Candidates are drawn from 10 crystals of 5 elements, and for each in turn the maximum atomic spin moment is calculated with PBEsol in VASP. The aim is a value of 1.93 μB, within 0.10 μB. The following table gives, for each candidate, the volume per atom as found in earlier calculations.

| candidate | structure | volume per atom (Å³) |
|---|---|---|
| Mg2Cu2SiGeO8 | Imm2 | 9.8 |
| BaSrLaRuO6 | R3 | 15.0 |
| KLaHfFeO6 | F-43m | 11.8 |
| BaEuCoAgAs2 | Pmm2 | 23.3 |
| Ti2MnAl2FeNi2 | P-4m2 | 12.2 |
| Al6Co2NiPtRh2 | Imm2 | 12.5 |
| CrH12IN4Cl2 | C2/m | 12.9 |
| MnCu4HgGe2Te8 | Amm2 | 27.4 |
| LiNbFeBiO6 | Pm | 13.7 |
| Al8Co3NiCu3Pt | Pmm2 | 12.3 |

Among crystals of 5 elements, a larger volume per atom has mostly gone with a larger maximum atomic spin moment in earlier results, and the choice is guided by this.

Starting with KLaHfFeO6, one obtains 1.64 μB.

The result falls short of the target. The next candidate is therefore Al6Co2NiPtRh2, whose volume per atom is larger at 12.5 Å³, and it yields 0.54 μB.

Against expectation, the result for Al6Co2NiPtRh2 is further off, and the volume per atom alone cannot be relied upon. With the result below the target, BaSrLaRuO6 follows, having a volume per atom of 15.0 Å³, which is larger. Its result is 1.96 μB.

This crystal meets the target within the tolerance and is the one sought, found after three runs.